Calculations with PBE in GPAW determine the biaxial strain in the (0001) plane at which the volume per atom of In3As2P (P3m1) comes to 28.9 Å³, within 0.1 Å³. Runs can be performed at -1.5, 0, +1.5 and +3 % and at no other setting.

At 0 %, the first result is 28.3 Å³. With the value too low and given that stretching a crystal usually gives it more volume, the next run uses +1.5 %. It gives 28.9 Å³. The target 28.9 Å³ is met within the tolerance, which ends the search after two runs.